The strain normal to the plane of HfSeS (P3m1) was to be brought to -0.532 %, within 0.100 %, by choice of the biaxial strain in the (0001) plane. The runs used LDA in the unnamed code. The set of settings was fixed in advance at -3, -1.5, +1.5 and +3 %, so runs could be made at these values only.

At +3 %, the first run gave -1.203 %. Because a crystal that is stretched in a plane usually gets thinner across it and the value so far was too low, the setting -1.5 % was tried next. It gave 0.512 %. The last two runs, joined by a straight line, met the target near +1.2 %. The next run used +1.5 %, as near as was available, and gave -0.571 %. The value lay within the tolerance, which ended the search.

The runs were made in the following order.

| strain (%) | normal strain (%) |
|---|---|
| 3 | -1.203 |
| -1.5 | 0.512 |
| 1.5 | -0.571 |